## Which strain along [0001] under uniaxial stress brings MgZnSe2 (R-3m) to the wanted density?

We calculate the density of MgZnSe2 (R-3m) with PBE in VASP 6.6.1 at several values of the strain along [0001] under uniaxial stress, and stop when it reaches 5.136 g/cm³ within 0.005 g/cm³. We restrict the search to -3.6, -2.4, -1.2 and 0 %, since the setup allows runs at these settings only.

The first result is 5.100 g/cm³, at 0 %.

The last run leaves the value too low. It is known that stretching a crystal usually lowers its density. Accordingly, the next run takes -1.2 %, giving 5.133 g/cm³. This falls within the tolerance, which completes the search in two runs.